**What biaxial strain in the (0001) plane gives Ga6AsP5 (P3m1) the volume per atom we want?**

We want the biaxial strain in the (0001) plane at which Ga6AsP5 (P3m1) has a volume per atom of 20.986 Å³, to within 0.050 Å³, and we find it with PBE+D3 calculations in GPAW 26.7.0. The choice is limited to the settings that can actually be calculated, namely -1, 0, +1 and +2 %.

A first calculation at 0 % yields 21.331 Å³. With the current value too high, we can use a simple physical fact. Stretching a crystal usually gives it more volume. Following this, the search moves to -1 % and obtains 20.990 Å³. This is close enough to the target of 20.986 Å³, and the search stops.